# Tuning B2AsN (P-4m2) to a target volume per atom by way of the biaxial strain in the (001) plane

The question is at which biaxial strain in the (001) plane the volume per atom of B2AsN (P-4m2) comes to 9.32 Å³, within 0.03 Å³. It is settled by r2SCAN calculations run in GPAW. Calculations are available at -2, -1, 0, +1 and +2 % and at no other settings.

Run one is at 0 % and gives 9.56 Å³. Next run: −1 %, chosen because the value is too high and stretching a crystal usually gives it more volume. It gives 9.41 Å³. A linear estimate from the last two runs points to about −1.6 %. The closest available setting, −2 %, gives 9.26 Å³. Search ends without a match. 9.32 Å³ lies between the results of the neighbours −2 % and −1 %, yet both miss the tolerance. −2 % comes closest at 9.26 Å³, and linear interpolation puts the target near −1.6 %.